Here we search among 8 crystals of two elements for a crystal with an effective hole mass of 1.7 mₑ, give or take 0.1 mₑ. Each candidate is calculated separately with r2SCAN+rVV10 in VASP. The structures used here were not relaxed with the same method but had been relaxed beforehand with PBE+D3(BJ). Before we start, it helps to look at what earlier calculations tell us. The following table gives the minimum direct gap for each candidate.

| candidate | structure | minimum direct gap (eV) |
|---|---|---|
| MoS2 | P6_3/mmc | 1.8 |
| GaS | P6_3mc | 2.1 |
| ScCl3 | R-3 | 4.3 |
| Ta2Se5 | Pmmn | 1.1 |
| AuI | P4_2/ncm | 1.9 |
| Sc2Se3 | R-3m | 2.1 |
| BiI | C2/m | 0.8 |
| Tl2O | R-3m | 0.7 |

To choose among the candidates, we rely on earlier results for crystals of two elements. In those, a larger minimum direct gap has mostly been accompanied by a larger effective hole mass.

1. For BiI, the first candidate, the result is 0.3 mₑ.
2. That falls short of the target, so we move to a larger minimum direct gap and calculate ScCl3 (4.3 eV). The result is 1.6 mₑ.

With this result we have found the crystal we were after, and no further calculations are needed. In total, the search for 1.7 mₑ took two runs.